# Tuning the mean nearest-neighbour distance of Cd3HgTe3S (Pm) through the biaxial strain in the (100) plane

The aim is to find the biaxial strain in the (100) plane at which Cd3HgTe3S (Pm) has a mean nearest-neighbour distance of 2.679 Å, to within 0.001 Å. Each run uses Stillinger-Weber in LAMMPS. Calculations are available only at -0.5, 0, +0.5 and +1 %.

Starting at 0 %, the calculation returns 2.670 Å. So far the result is too low. It is known that stretching a crystal usually moves its atoms apart. The search therefore moves to +0.5 %, which gives 2.674 Å.

A straight line through the last two runs reaches the target at about +1.12 %. The nearest available setting is +1 %, which gives 2.679 Å. With the target at 2.679 Å, the result falls within the tolerance. The search therefore stops.

All runs are collected in the following table, in chronological order.

| strain (%) | mean nearest-neighbour distance (Å) |
|---|---|
| 0 | 2.670 |
| 0.5 | 2.674 |
| 1 | 2.679 |